I looked for the strain along [110] under uniaxial stress at which the Fermi velocity of BaHfZn2 (P4/mmm) hits 4.16 ×10⁵ m/s (tolerance 0.01 ×10⁵ m/s), using PBE in FLEUR. The structures were relaxed with PBEsol beforehand. Runs are only available at -2, -1, 0 and +1 %.

A first run at 0 % gives 4.12 ×10⁵ m/s. That falls short, and the direction isn't clear from one run. At -2 % I get 4.20 ×10⁵ m/s.

A linear estimate from the last two runs points to about -1.0 %, so I ran the nearest setting, -1 %: 4.14 ×10⁵ m/s. Neither -2 % nor -1 % gets within the tolerance of the target, although 4.16 ×10⁵ m/s lies between their results and no setting exists between them. -1 % is closest with 4.14 ×10⁵ m/s, and interpolating between the two gives about -1.3 %.